### Finding the pressure that gives Mg2Cd4Se3S3 (P3m1) a target volume per atom

For Mg2Cd4Se3S3 (P3m1), I want the pressure that puts the volume per atom at 24.65 Å³, within 0.10 Å³. The runs use r2SCAN in VASP. The available settings are 0, 2, 4, 6 and 8 GPa, and I have no runs between them.

The first run, at 0 GPa, gives 26.24 Å³. The last result was too high. Since pressure lowers the volume per atom, the target lies toward 4 GPa, and that run gave 24.64 Å³. This result is within the tolerance, which ends the search after two runs. Between the runs, interpolation gives about 3.98 GPa for exactly 24.65 Å³.